It was to be determined at which pressure the mean nearest-neighbour distance of PbBi2Te4 (I-4m2) comes to 2.99 Å within 0.01 Å. Calculations were performed with CP2K at the LDA level. Runs are available at 0, 1.5, 3 and 6 GPa only.

At 0 GPa, a value of 3.10 Å was obtained in the first run. So far the result is too high. It is known that pressure usually brings the atoms closer together. Accordingly, 3 GPa is chosen as the next setting, and 3.03 Å is obtained. Drawing a straight line through the last two points yields about 4.7 GPa for the target. The next run was therefore performed at 6 GPa, giving 2.99 Å. This lies within the tolerance, and the search is ended.